The question is at which biaxial strain in the (0001) plane the density of MgZrB2O6 (R-3) reaches 3.961 g/cm³, within 0.005 g/cm³. Calculations with PBEsol in VASP answer it. Calculations are available only at -2.25, -1.5, -0.75 and 0 %.

Starting at 0 %, the result is 3.928 g/cm³. It is known that stretching a crystal usually lowers its density. As the current value is too low, the next run uses -1.5 % and gives 3.992 g/cm³. By a linear estimate from the last two runs, the target lies at about -0.77 %. The nearest setting, -0.75 %, yields 3.960 g/cm³. This lies within the tolerance, and the search ends after three runs.

The following table gives all runs in the order of their execution.

```
strain (%)	density (g/cm³)
0	3.928
-1.5	3.992
-0.75	3.960
```